## Finding the share of Sb replaced by As that gives InAlSb2 (P-4m2) a chosen lattice parameter c

We asked at which share of Sb replaced by As the lattice parameter c of InAlSb2 (P-4m2) reaches 6.42 Å, to within 0.02 Å, and answered this with PET-OMat-S calculations in UPET. Only the settings 0, 25, 50, 75 and 100 % are accessible in these calculations.

At 75 %, the first calculation yields 6.07 Å. The value is below the target. Since one run alone cannot tell us which way to go, we tried 100 % next and obtained 5.96 Å. The last step took the value further from the target. Going the other way, to 50 %, gives 6.20 Å. The linear estimate based on the last two runs is about 4 %. At 0 %, the nearest setting available, the result is 6.42 Å. This value is close enough to the target of 6.42 Å, and no further runs are needed.